We searched for the biaxial strain in the (110) plane at which the density of BP (zinc blende) equals 2.97 g/cm³ to within 0.01 g/cm³. All runs used PBEsol as implemented in Quantum ESPRESSO 7.5. Runs can be performed at -0.75, 0, +0.75 and +1.5 %, and at no other setting.

The initial run at 0 % resulted in 3.00 g/cm³.
So far the result is too high. It is known that stretching a crystal usually lowers its density. The search therefore moves to +1.5 %. There the value is 2.93 g/cm³.
Drawing a straight line through the last two results gives about +0.64 % for the target. The closest setting available, +0.75 %, gave 2.97 g/cm³.
This lies within the tolerance of the target value. No further runs are needed.